The task is to find the biaxial strain in the (100) plane at which Na2CoGeO4 (Pmn2_1) has a volume per atom of 13.592 Å³, within 0.040 Å³. I use PBEsol in VASP for the calculations. I can only run the calculations at -2, -1, 0, +1 and +2 %, so the answer must be picked from these settings.

I begin with 0 %, which yields 13.221 Å³.

The value so far is too low. Since stretching a crystal usually gives it more volume, I know which side to search on, and I try +2 % next. It gives 13.591 Å³. Close enough: the search finishes here, after two runs in total.